### Finding the share of Al replaced by In at which Al (fcc) reaches a given mean nearest-neighbour distance

The mean nearest-neighbour distance of Al (fcc) depends on the share of Al replaced by In. We seek the setting that gives 3.07 Å, within 0.02 Å, using calculations with TPSS in VASP. The search is restricted to the settings at which runs can be performed, namely 0, 25, 50, 75 and 100 %.

The first run, at 75 %, gives 3.23 Å. This is too high. With a single run the direction is not yet known, so a second run is made at 100 %. It gives 3.33 Å. Drawing a straight line through the two most recent points, we expect the target at roughly 35 %. The closest setting we can use is 25 %. It gives 2.98 Å. A linear estimate from the last two results places the target near 44 %. We therefore run at 50 %, the nearest setting available, and obtain 3.07 Å. The result is within the tolerance, so the target of 3.07 Å is met and no further runs are needed.